Which of 10 crystals that contain cobalt has a density of states near the Fermi level of 0.81 states/eV per atom, within 0.02 states/eV per atom? The density of states near the Fermi level is calculated with LDA in FLEUR, one candidate at a time. All structures were first relaxed with r2SCAN. Only then were the listed properties calculated, with a different method.

The following table gives the known mean atomic mass of every candidate.

\begin{tabular}{lrr}
\hline
candidate & structure & mean atomic mass (u) \\
\hline
CoMo & CsCl type & 77.44 \\
Ti3Co4Cu & R-3m & 55.36 \\
TaCo6W & P4/mmm & 89.80 \\
AlFeCo2 & Heusler & 50.17 \\
CoRu3 & Pmm2 & 90.54 \\
In3CoNi2 & Cmmm & 86.80 \\
NbAlCo2 & Heusler & 59.44 \\
Co2Ge & P6\_3/mmc & 63.50 \\
CoSb & NiAs type & 90.35 \\
CoP & Pnma & 44.95 \\
\hline
\end{tabular}

Within crystals that contain cobalt, the density of states near the Fermi level has mostly been higher where the mean atomic mass is higher, according to earlier results. This rule, limited to crystals that contain cobalt, steers the choice of candidates.

The search starts with AlFeCo2, which gives 0.38 states/eV per atom.

The value is too low. A higher mean atomic mass should help, so Co2Ge (63.50 u) is next. Its result is 1.09 states/eV per atom.

A linear estimate through the last two results gives a mean atomic mass of about 58.24 u. Next is NbAlCo2, with 59.44 u, the closest among the remaining candidates. The result is 0.80 states/eV per atom.

This crystal meets the target of 0.81 states/eV per atom, and the search stops after three runs.